The question is which strain along [100] under uniaxial stress gives ZrAl2Sn (Pmm2) a transverse strain of 0.39 %, to within 0.05 %, and it is answered by PET-OMat-S calculations in UPET 0.3.1. Calculations are available only at -2, -1, +1 and +2 %, so the answer has to be chosen from among these settings.

We begin at +1 % and obtain -0.14 %.
The result up to now is too low. It is known that a crystal that is stretched in one direction usually shrinks across it, so the setting should be changed in that sense, and we therefore try -2 %, obtaining 0.40 %.
This meets the target of 0.39 % within the tolerance, which ends the search.